The task is to find the biaxial strain in the (001) plane at which the band gap of VMn2BiO7 (Cm) reaches 0.65 eV, within 0.01 eV. We answer this with PBE calculations in VASP. Calculations are limited to this set: -2, -1, 0, +1 and +2 %.

The first run, at 0 %, gives 0.63 eV. That is too low. One run does not tell us which way to go, so we make a second run at -2 %, which gives 0.75 eV. Since the target falls between the runs at -2 % and 0 %, the next run is at -1 %, between the two. The result is 0.69 eV. Here the search runs out of settings. 0.65 eV lies between what -1 % and 0 % give, but both results are outside the tolerance. The nearer one comes from 0 %, with 0.63 eV. A straight line between the two results suggests about -0.3 % as the setting that would reach the target.